# Looking among crystals of space group P1 for a set transverse speed of sound

One at a time, 10 crystals of space group P1 are calculated with PBEsol in the unnamed plane-wave code until one has a transverse speed of sound of 3.52 km/s, within 0.06 km/s. Values of mean nearest-neighbour distance for the candidates come from earlier calculations and are given below.

| candidate | mean nearest-neighbour distance (Å) |
|---|---|
| Al2Ga3InAs2N4 | 2.038 |
| Mg2GeSnAsP3 | 2.419 |
| TiGe3N4O2 | 1.797 |
| AlTlCu2SeS3 | 2.321 |
| AlGaCu2SeS3 | 2.284 |
| MgGa2Te3Se | 2.541 |
| AlInCu2SeS3 | 2.311 |
| Ga3In2AsN4 | 2.049 |
| AlGa3In2N6 | 1.960 |
| Ga2CuAgTe2SeS | 2.407 |

For crystals of space group P1, earlier results link a larger mean nearest-neighbour distance with a lower transverse speed of sound in most cases. That trend steers the choice of candidate.

Starting with Ga3In2AsN4, the result is 3.16 km/s.

That is too low, so next comes a crystal with a smaller mean nearest-neighbour distance: AlGa3In2N6, at 1.960 Å. It gives 3.78 km/s.

A straight line through the last two results puts the target at a mean nearest-neighbour distance of about 1.997 Å. Of those left, Al2Ga3InAs2N4 comes nearest (2.038 Å) and gives 3.49 km/s.

This crystal is the one sought. The search is complete after three runs.